Find which of 11 crystals of four elements has an elastic constant C12 within 4 GPa of 111 GPa. Each candidate is calculated in turn, using PBEsol in VASP 6.6.1.

Earlier calculations give the volume per atom of each candidate, listed below.

```
candidate	structure	volume per atom (Å³)
TiAlCoAg	P4mm	14.005
GaBiTeO6	P312	12.883
Rb2KAlF6	Fm-3m	16.208
Y2ScGaN4	P-42m	15.171
Li2ZnSiS4	I-4	19.059
Mg2Cd2HgS5	R3m	24.026
Al4GaSb3P2	R3m	25.410
AlGa2InP4	P-4m2	21.433
YScIn2N4	R3m	12.646
HfTaAlC	P-6m2	15.047
HfBN2Cl	I-4m2	13.231
```

For crystals of four elements, earlier results show the elastic constant C12 is mostly lower where the volume per atom is larger. That points the way.

Starting with Li2ZnSiS4, the calculated elastic constant C12 is 31 GPa. Too low, so YScIn2N4 is tried next, with its smaller volume per atom of 12.646 Å³. Result: 111 GPa. We have found the crystal matching 111 GPa, after two runs.